# Screening crystals that contain silver for a target volume per atom

The volume per atom of 9 crystals that contain silver is to be calculated with PET-OMat-S in UPET, one candidate at a time, until one meets 16.730 Å³ within 0.500 Å³. For each candidate, the mean atomic mass is already available, as shown in the following table.

| candidate | structure | mean atomic mass (u) |
|---|---|---|
| GaAgB4C4 | P2/m | 26.9 |
| Ni3Ag2P | R-3m | 70.5 |
| CdAg2SnSe4 | I-4 | 95.3 |
| NiCu2Ag | I-4m2 | 73.4 |
| AlAgO2 | R3m | 41.7 |
| AgPd2Sn2 | P3m1 | 111.6 |
| InAgSe2 | P4/nmm | 95.2 |
| Ti6AgAu | P4/mmm | 74.0 |
| MgAl2AgAu2 | P-3m1 | 96.7 |

For crystals that contain silver, earlier results indicate that the volume per atom is mostly larger where the mean atomic mass is higher, and the search made use of this.

We begin with NiCu2Ag, which gives 12.956 Å³. Since the result lies below the target, we turn to a crystal with a higher mean atomic mass, namely InAgSe2 (95.2 u), which yields 23.271 Å³. A straight line through the last two results puts the target at a mean atomic mass of about 81.4 u. Of the remaining candidates, Ti6AgAu comes closest (74.0 u), and it gives 16.984 Å³. That places it within the tolerance, and the search concludes after three runs.